Task: find the biaxial strain in the (100) plane at which the band gap of Sr2SnO4 (I4/mmm) reaches 2.679 eV, within 0.030 eV. Calculations with PBEsol in Quantum ESPRESSO answer this. The available settings are limited to -2.4, -1.2, 0, +1.2 and +2.4 %. No other values can be run.

Starting at 0 % gives 2.821 eV.

Above target, direction unknown. Next run at +1.2 %: 2.671 eV. The search ends at +1.2 %: 2.671 eV meets 2.679 eV, after two runs.